This search concerns ZnCdTe2 (P-4m2) and its volume per atom. The target is 30.56 Å³, with a tolerance of 0.10 Å³. The setting to vary is the share of Zn replaced by Mg, and the runs use PET-OMAD-S+D3(BJ) in UPET. Runs can be carried out at 0, 25, 50, 75 and 100 % and at no other settings.

The first setting tried is 100 %. The calculation gives 32.51 Å³.

With the starting setting at the edge of what is available and its result above the target, the search can only proceed in one direction. It moves to 75 %, where the calculation returns 31.81 Å³.

Drawing a straight line through the last two results gives about 30 % for the target. The nearest setting available is 25 %. It yields 30.49 Å³.

The result lies within the tolerance. The search took three runs in total.